At which strain along [010] under uniaxial stress does the mean nearest-neighbour distance of TaW3Mo2 (Cm) come to 2.716 Å, within 0.002 Å? Calculations with EAM in LAMMPS 22 Jul 2025 answer this. Runs are available only at the following settings: -3, -2, -1 and 0 %.

At -1 %, the starting point, the result is 2.731 Å. The value so far is too high. Since stretching a crystal usually moves its atoms apart, the next setting to try is -3 %, and it gives 2.701 Å. Drawing a straight line through the last two results puts the target near -2.0 %. The closest setting on offer is -2 %, and it gives 2.716 Å. This result is close enough to the target of 2.716 Å, and the search stops after three runs.